For Ga4Te3Se (Pm), a band gap of 0.672 eV is targeted, with a tolerance of 0.004 eV. The shear strain between [100] and [010] is varied, and each setting is calculated with r2SCAN+D3(BJ) in GPAW 26.7.0. The calculations are available only at the following settings: 0, +1.5, +3 and +4.5 %.

The search begins at 0 %, which gives 0.686 eV.

The first run was made at an extreme setting. Its result was too high. This left only the settings on one side as candidates. The next choice was +1.5 %, which gave 0.674 eV. This result lies within the tolerance, so the search ends here.